Locating a chosen density among crystals that contain magnesium

Which of 9 crystals that contain magnesium has a density of 5.40 g/cm³, within 0.20 g/cm³? To find out, the density is calculated with PET-OMat-S in UPET 0.3.1 for one candidate at a time.

Already available for all candidates is the mean atomic mass, listed in the following table.

```
candidate,mean atomic mass (u)
Mg2GaCuSe4 (I-42m),62.2
Mg2Hg6Te6SeS (R3m),133.0
LuYMgOs (F-43m),119.6
Ba2Mg3ZrHfCo2 (Pm),81.7
CaMg4Sc (P-6m2),30.4
Mg7SeS6 (Imm2),31.5
Li3Mg5 (P3m1),17.8
MgNiTe4 (P2_1/c),98.9
MgSnO3 (R32),38.2
```

In the search that follows, one guide is the trend seen earlier for crystals that contain magnesium: where the mean atomic mass is higher, the density is mostly higher as well. We begin with Li3Mg5, which gives 1.37 g/cm³. The result lies below the target. The next candidate therefore has a higher mean atomic mass, namely MgNiTe4 at 98.9 u, and gives 6.35 g/cm³. The linear estimate from the last two results is a mean atomic mass of about 83.4 u. Closest to this among those left is Ba2Mg3ZrHfCo2 at 81.7 u, giving 5.37 g/cm³. This crystal is the one sought, and the search ends after three runs.